Here the biaxial strain in the (0001) plane is varied until the band gap of AlN (wurtzite) comes to 4.332 eV, allowing 0.040 eV either way. Each run is a PBEsol calculation in Quantum ESPRESSO. Runs can be set up at -2, -1, 0, +1 and +2 %, but not at any setting other than these.

I started at +2 %, which gives 3.698 eV.

At an end of the range, the first value was too low. There is nothing further out to try, so the search steps inward to +1 %, where the value is 3.901 eV.

A straight line through the last two runs reaches the target at about -1.1 %. The nearest available setting is -1 %, which gives 4.314 eV.

That counts as a match for the target, and the search is finished after three runs.